Al6Sb3AsP2 (Cm): matching a target volume per atom by adjusting the strain along [001] under uniaxial stress

For Al6Sb3AsP2 (Cm), we look for the strain along [001] under uniaxial stress at which the volume per atom comes to 25.115 Å³ within 0.020 Å³. All runs use PET-OMAD-S and are done in UPET. Runs can be done at -1.6, -0.8, 0, +0.8 and +1.6 %, but not at any setting in between or beyond.

At 0 %, the first result is 24.937 Å³.

The value we have is too low, and we know that stretching a crystal usually gives it more volume. That points us to +1.6 %. This run gives 25.112 Å³. That meets the target of 25.115 Å³. The search is complete after two runs.